The question here is at which biaxial strain in the (11-20) plane the minimum direct gap of ZnSiN2 (P3m1) reaches 0.308 eV, within 0.020 eV. We answer it with PBE calculations in CP2K. The available settings are limited to 0, +1, +2 and +3 %.

The first calculation is done at +1 %. It comes out at 0.502 eV.

Since the value is too high and one run shows no direction, we add a run at +2 %. It comes out at 0.400 eV.

Drawing a straight line through the last two results, we expect the target near +2.9 %. We take the closest available setting, +3 %, and get 0.296 eV.

That is within the tolerance, so the search ends here.